The candidates are 10 crystals that contain lithium. The goal is a minimum direct gap of 3.574 eV, within 0.100 eV. Each candidate is calculated separately with LDA in SIESTA. The structures used here come from a prior relaxation with r2SCAN. For all candidates, the mean atomic mass is known in advance. It is listed in the following table.

```
candidate   structure  mean atomic mass (u)
KLi2InF6        Fm-3m                 28.18
LiGe2N3        Cmc2_1                 32.37
Li2SiO3        Cmc2_1                 14.99
NaLiSiH6        F-43m                  7.12
Li2SnO3        Cmc2_1                 30.10
LiNbO3           C2/c                 29.57
Li2GeO3        Cmc2_1                 22.42
Li3SbS4         I-43m                 33.85
Li3In2CoO6       C2/m                 33.78
LiNbO3            R3c                 29.57
```

Among crystals that contain lithium, a higher mean atomic mass mostly goes with a smaller minimum direct gap. The search uses this to choose the next candidate.

Candidate one is Li3SbS4. It yields 1.694 eV.

The result lies below the target. The search moves to a lower mean atomic mass. The next candidate is Li2GeO3, with 22.42 u. It yields 3.809 eV.

Since the value is too high, the next crystal needs a higher mean atomic mass. KLi2InF6 has a mean atomic mass of 28.18 u. Its calculated value is 4.403 eV.

The rule of thumb fails for KLi2InF6, whose result moved away from the target. This shows that the mean atomic mass does not explain everything. The search proceeds. Since the value is too high, the next crystal needs a higher mean atomic mass. Li3In2CoO6 has a mean atomic mass of 33.78 u. Its calculated value is 1.038 eV.

Since the value is too low, the next crystal needs a lower mean atomic mass. LiNbO3 (C2/c) has a mean atomic mass of 29.57 u. Its calculated value is 3.573 eV.

The sought crystal has been found. No further candidates are checked.